The search seeks, among 13 crystals of space group C222, one with a formation energy of -0.578 eV/atom to within 0.070 eV/atom, calculating each candidate in turn with r2SCAN in the unnamed plane-wave code. For each candidate, the volume per atom from earlier calculations is as follows.

\begin{tabular}{lr}
\hline
candidate & volume per atom (Å³) \\
\hline
Ti2WSi6 & 13.7 \\
NbW2Si6 & 13.7 \\
AuSn8Sb & 27.6 \\
Nb2VSi6 & 13.9 \\
ZrSi4GeO12 & 15.7 \\
Al2Ga4P3N3 & 15.1 \\
Nb2CrSi6 & 13.7 \\
TiC2O6 & 11.3 \\
Ti2TaGe6 & 15.8 \\
Ti2VGe6 & 15.3 \\
AgAuSn8 & 25.6 \\
AlIn3Au2Sb6 & 32.1 \\
Ti2NbGe6 & 15.9 \\
\hline
\end{tabular}

For crystals of space group C222, earlier results indicate that the formation energy mostly rises with the volume per atom: a larger volume per atom usually means a higher formation energy. This informs the selection.

The first calculation, of AgAuSn8, yields 0.089 eV/atom.

The value is too high. Ti2NbGe6 is calculated next, because its volume per atom of 15.9 Å³ is smaller. The result is -0.378 eV/atom.

From the last two results, a linear estimate gives a volume per atom of about 11.7 Å³. The closest candidate left is TiC2O6 (11.3 Å³), which gives -1.613 eV/atom.

A straight line through the last two results puts the target at a volume per atom of about 15.2 Å³. Of those left, Al2Ga4P3N3 comes nearest (15.1 Å³) and gives -0.591 eV/atom.

This crystal is therefore the one sought, and the search ends.